Here is how I searched 9 crystals that contain chlorine for a band gap of 4.522 eV, to within 0.100 eV. Each candidate was calculated separately with HSE06@PBE in GPAW 26.7.0. The structures themselves come from an earlier relaxation with PBE+D3(BJ). Here are the candidates with their mean atomic mass, which I had beforehand:

<table>
<tr><th>candidate</th><th>structure</th><th>mean atomic mass (u)</th></tr>
<tr><td>Li4I3Cl</td><td>P3m1</td><td>55.5</td></tr>
<tr><td>CaCl2</td><td>CdI2 type</td><td>37.0</td></tr>
<tr><td>In2NCl</td><td>Pmn2_1</td><td>69.8</td></tr>
<tr><td>Cd2Bi2BrClO4</td><td>Pm</td><td>82.2</td></tr>
<tr><td>As2SeSCl2</td><td>P2_1/m</td><td>55.3</td></tr>
<tr><td>Si2GePb3Cl18</td><td>R32</td><td>57.9</td></tr>
<tr><td>ZnCl2</td><td>I-42d</td><td>45.4</td></tr>
<tr><td>MgCdCl4</td><td>C2/m</td><td>46.4</td></tr>
<tr><td>SiPbCl6</td><td>P312</td><td>56.0</td></tr>
</table>

From what we already know about crystals that contain chlorine, a smaller band gap usually comes with a higher mean atomic mass. That guided the next pick.

1. I began with CaCl2 and found a band gap of 6.889 eV.
2. Too high. Next I took SiPbCl6, whose mean atomic mass is higher (56.0 u), and got 4.507 eV.

That makes this the crystal I was after, matching 4.522 eV closely enough.